We search 15 crystals of three elements for a band gap on the k-point mesh of 3.82 eV. The tolerance is 0.10 eV. Candidates are calculated one at a time with PBE+U in VASP. Gaps under 0.1 eV are given as zero.

For each candidate, earlier calculations provide the volume per atom. These values are collected below.

| candidate | structure | volume per atom (Å³) |
|---|---|---|
| VAgF4 | C2/c | 15.5 |
| Ba5Mn5O14 | P-3m1 | 14.7 |
| Na6FeO4 | P6_3mc | 14.8 |
| Na14Co2O9 | P-3 | 14.4 |
| NaV2O5 | Pmn2_1 | 13.4 |
| Gd6AuPd7 | R-3 | 21.9 |
| Gd2Pt2O7 | Fd-3m | 12.7 |
| SmEu2Al | Imma | 33.2 |
| Cr3P2O8 | P2_1/c | 12.4 |
| Eu2Pd2Sn | P4/mbm | 25.1 |
| Mn3NiO7 | R-3 | 11.3 |
| Eu5B4P6 | P4/mbm | 19.9 |
| Ni2Ag2F7 | C2/m | 13.1 |
| CoNiF4 | I4/mcm | 10.8 |
| Gd3Al2Ni6 | Im-3m | 16.4 |

We know something from earlier results. In crystals of three elements, the band gap on the k-point mesh is mostly smaller when the volume per atom is larger. The search uses this.

1. Starting with Eu2Pd2Sn, we obtain 0.00 eV.
2. Below the target, so we move to a smaller volume per atom. CoNiF4 (10.8 Å³) yields 3.80 eV.

That crystal meets the target of 3.82 eV. The search ends after two runs.